This search aimed to find the biaxial strain in the (0001) plane that brings the mean nearest-neighbour distance of Hf3Ga2W3 (R32) to 2.694 Å, within 0.001 Å. All runs used PBE in GPAW 26.7.0. Runs were only possible at 0, +0.5, +1 and +1.5 %.

The first run, at 0 %, gave 2.676 Å.

Because stretching a crystal usually moves its atoms apart and the last result was too low, the next setting followed directly: +1 %. Its run gave 2.688 Å.

Drawing a straight line through the last two results put the target near +1.50 %. The closest setting we could use was +1.5 %. It gave 2.694 Å.

This was close enough to 2.694 Å, which ended the search after three runs.